**Selection from point defects in crystals that contain arsenic on the basis of change in volume per atom**

Which of 11 point defects in crystals that contain arsenic has a change in volume per atom of 7.5 %, within 0.1 %? Candidates are calculated one by one, using PET-OMat-S in UPET.

For each candidate, the distance to the site's neighbours from previous calculations is tabulated below.

| candidate | crystal structure | defect | mean distance to neighbours (Å) |
|---|---|---|---|
| AlGaAsN | Pm | 25% S | 2.4496 |
| AlGaIn2As4 | I-4 | Si-doped, cell of 32 atoms | 2.4256 |
| ZnSnAs2 | I-42d | Cd-doped, cell of 32 atoms | 2.6460 |
| Al5SbAs2P2 | R3m | Zn-doped, cell of 30 atoms | 2.4585 |
| GaAlAs2 | R3m | Se-doped, cell of 28 atoms | 2.5921 |
| In2AsP | Cm | 25% Se, −1.5% biaxial strain in the (10-10) plane | 2.7449 |
| B2SbAs | P-4m2 | Sn-doped, cell of 32 atoms | 2.2876 |
| In5As4P | I-4 | 25% Te | 2.9507 |
| Ga6SbAs5 | P31m | Si-doped, cell of 36 atoms | 2.4445 |
| In4Sb3As | P3m1 | Sn-doped, cell of 32 atoms | 2.8406 |
| GaInAsP | P3m1 | 25% Sn | 2.7386 |

For point defects in crystals that contain arsenic, previous results indicate that the change in volume per atom is mostly larger where the distance to the site's neighbours is larger. The choice of the next candidate follows this trend. First candidate: Zn-doped Al5SbAs2P2, giving a change in volume per atom of -0.3 %. Next comes In5As4P with 25% Te, chosen for its larger distance to the site's neighbours of 2.9507 Å because the last result was too low, and it yields 7.5 %. This crystal meets the requirement, and no further candidates need checking.